We want the minimum direct gap of Sc2AlIn3N6 (Pmm2) to be 1.17 eV, give or take 0.01 eV. The setting we change is the pressure. Each run is a PBEsol calculation in CP2K. Keep the available settings in mind. They are 0, 2, 4 and 8 GPa, and nothing in between.

At 0 GPa, the first run gives 1.09 eV. The first run sat at one end of the settings, and the value was too low. There is nowhere to go but the other way. So the next run uses 2 GPa, which gives 1.17 eV. That is within the tolerance, so the search stops here.